Task: pick out, from 13 crystals that contain copper, one with a maximum zone-centre phonon frequency without LO shift of 677.5 cm⁻¹ (within 10.0 cm⁻¹). The maximum zone-centre phonon frequency without LO shift comes from PET-MAD-S 1.6 runs in UPET 0.3.1, one crystal per run. Below is the mean nearest-neighbour distance for each candidate. These values come from earlier calculations.

```
candidate,mean nearest-neighbour distance (Å)
Cu2HgSiS4 (I-4),2.245
ZnCu2 (I4/mmm),2.501
CuAuSnBi (P3m1),2.702
YCuS2 (I-42d),2.411
GaCuSeS (P-4),2.333
CuAuPt2 (Heusler),2.705
Li2CuTeS3I (Cm),2.404
ZnCu5BiAsP2 (Amm2),2.414
MgCu2PbTe4 (I-4),2.652
Al2CuSn (P4mm),2.720
SrCu4CS (P-6m2),2.093
Cs2GaCuI6 (Fm-3m),3.081
Sc2CuAg (P4mm),2.798
```

We use a rule from earlier results for crystals that contain copper. A larger mean nearest-neighbour distance usually comes with a lower maximum zone-centre phonon frequency without LO shift. This guides the choice.

1. The first candidate is Al2CuSn. Its maximum zone-centre phonon frequency without LO shift comes out at 288.0 cm⁻¹.
2. A smaller mean nearest-neighbour distance should bring the value up. So we try Cu2HgSiS4, at 2.245 Å. The result is 457.8 cm⁻¹.
3. The result is below the target. We move to SrCu4CS, with a smaller mean nearest-neighbour distance of 2.093 Å. Its result is 682.6 cm⁻¹.

This crystal meets the target of 677.5 cm⁻¹. The search is complete.